Control of density in Sc5InN6 (P4/mmm) by biaxial strain in the (001) plane

The aim is to find the biaxial strain in the (001) plane at which Sc5InN6 (P4/mmm) has a density of 5.21 g/cm³, within 0.01 g/cm³. The density is calculated with PBEsol in Quantum ESPRESSO. The available settings are limited to -3, -2, -1 and 0 %.

The first run, at −2 %, gives 5.29 g/cm³.

So far the value is too high. The next setting, −1 %, is chosen on the side indicated by the fact that stretching a crystal usually lowers its density, and it gives 5.21 g/cm³. This run is within the tolerance, and the search concludes after two runs.